### Search over biaxial strain in the (100) plane for a chosen density of Sr2PdO3 (Immm)

I search for the biaxial strain in the (100) plane that gives Sr2PdO3 (Immm) a density of 6.02 g/cm³ (tolerance 0.01 g/cm³), calculating with r2SCAN in VASP. The settings available to me are -1.5, -0.75, 0, +0.75 and +1.5 %, and no others.

At -0.75 % the first run gives 6.08 g/cm³. The value so far is too high. Since stretching a crystal usually lowers its density, I moved to +0.75 %, which gives 5.96 g/cm³. A straight line through the last two runs reaches the target at about 0.00 %. The nearest available setting is 0 %, which gives 6.02 g/cm³. This is close enough to 6.02 g/cm³, and the search ends.